Here we're looking for the share of Sb replaced by As that gives AlGaIn2Sb4 (Pmm2) an estimated Vickers hardness of 4.8 GPa, within 0.1 GPa. The calculations are done with LDA in VASP. We can only run it at 0, 25, 50, 75 and 100 %, so those are the settings to pick from.

The first run, at 25 %, gives 4.0 GPa. We're under the target. To see which way things go, we try 0 %, and that gives 3.9 GPa.

Wrong direction, so we go the other way, to 75 %, and get 4.8 GPa. That's within the tolerance of the target, so we can stop here.